Question: at which biaxial strain in the (10-10) plane does the maximum zone-centre phonon frequency without LO shift of Al3As2P (P3m1) reach 435 cm⁻¹, within 2 cm⁻¹? Answered with PBEsol calculations in GPAW 26.7.0. Calculations can be done at -2, -1, 0, +1 and +2 % only.

Starting at 0 %, the result is 427 cm⁻¹.

Below target. To find the direction, a second run at -2 %: 442 cm⁻¹.

A straight line through the last two runs reaches the target at about -1.1 %. Nearest available setting: -1 %, giving 435 cm⁻¹.

That lies close enough to the target of 435 cm⁻¹, and the search stops here after three runs.